## Target strain normal to the plane of MgGeN2 (P2_1/c): determination of the required biaxial strain in the (010) plane

Sought is the biaxial strain in the (010) plane at which MgGeN2 (P2_1/c) has a strain normal to the plane of -1.76 %, within 0.20 %. Calculations with PET-OMAD-S in UPET are used. Runs are restricted to -2, -1, +1 and +2 %, and no other settings can be used.

Starting at -2 %, the result is 2.23 %. It is known that a crystal that is stretched in a plane usually gets thinner across it. With the current value too high, -1 % was therefore chosen next, and 1.09 % was obtained. Not far enough yet. The next run is made further on, at +1 %, and gives -0.96 %. The linear estimate based on the last two runs is +1.8 %. Taking the nearest available setting, +2 %, yields -1.90 %. The target of -1.76 % is thus met within the tolerance, and the search is concluded after four runs.